Among 17 crystals that contain nickel, one is sought with a longitudinal speed of sound of 4.29 km/s, within 0.06 km/s. Since each longitudinal speed of sound must be calculated with EAM in LAMMPS, the candidates are taken one by one. For each candidate, the mean nearest-neighbour distance has already been calculated. These values are collected in the following table.

| candidate | mean nearest-neighbour distance (Å) |
|---|---|
| Fe2NiCu2 (Immm) | 2.5130 |
| Fe3Ni2Pt (C2/m) | 2.5035 |
| Al4Ni3 (C2/m) | 2.3958 |
| Ni2Mo3 (C2/m) | 2.5918 |
| Fe2Ni2Mo (C2/m) | 2.4976 |
| Ni7Cu (Fm-3m) | 2.4971 |
| Fe4Ni (R-3m) | 2.4678 |
| Fe7Ni (Cmmm) | 2.4723 |
| CoNiCu (P3m1) | 2.4958 |
| Ta8Ni3Pt (I4/m) | 2.5603 |
| CoNi2Pt2 (R3m) | 2.5449 |
| Fe4Ni2PdPt (P4/mmm) | 2.5628 |
| Co2NiPd (P-6m2) | 2.5142 |
| Fe3Ni4Pt (I4/mmm) | 2.5083 |
| Co3NiCu2 (Cm) | 2.4972 |
| FeNiCu5Pt (Amm2) | 2.5179 |
| Co3Ni4Pt (P2/m) | 2.4793 |

In earlier results for crystals that contain nickel, the mean nearest-neighbour distance and the longitudinal speed of sound mostly move in opposite directions: a larger mean nearest-neighbour distance goes with a lower longitudinal speed of sound. This is used to select the next candidate.

1. The calculation for Al4Ni3, the first candidate, yields 6.27 km/s.
2. Since the value lies above the target, CoNi2Pt2 follows, with its larger mean nearest-neighbour distance of 2.5449 Å. It yields 4.25 km/s.

This agrees with the target of 4.29 km/s within the tolerance, which identifies the crystal sought after two runs.